# Screening crystals of space group Amm2 for a target mean nearest-neighbour distance

In this exercise, we search 10 crystals of space group Amm2 for one with a mean nearest-neighbour distance of 1.9811 Å, to within 0.0300 Å. Each candidate is calculated separately with PET-OMat-S in UPET 0.3.1. Before starting, here is the mean atomic mass of every candidate:

| candidate | mean atomic mass (u) |
|---|---|
| LiNbO3 | 30 |
| TaNbB2 | 74 |
| KLuHf2Se6 | 104 |
| Nb3V2N5 | 45 |
| Pd2Pt4Si3 | 120 |
| Fe3CoCuPd | 66 |
| NbCo4Ir2W | 112 |
| Fe3CoNi2P3 | 49 |
| Ga3InSb3As | 96 |
| ZrNbAg2 | 100 |

We pick candidates with one trend in mind. In earlier results for crystals of space group Amm2, a higher mean atomic mass mostly came with a larger mean nearest-neighbour distance. We start with Ga3InSb3As. Its mean nearest-neighbour distance is 2.6171 Å. That is too high, so the next candidate should have a lower mean atomic mass: LiNbO3, with 30 u. It gives 1.8766 Å. The last two results, joined by a straight line, point to a mean atomic mass of about 39 u. Among those left, Nb3V2N5 is closest at 45 u. It gives 2.1568 Å. This is where the search stops without a match. Going by the results so far and the rule we used to pick candidates, the crystal we want should have a mean atomic mass between 30 u and 45 u. None of the untried candidates falls in that window. The closest we got was LiNbO3, with 1.8766 Å.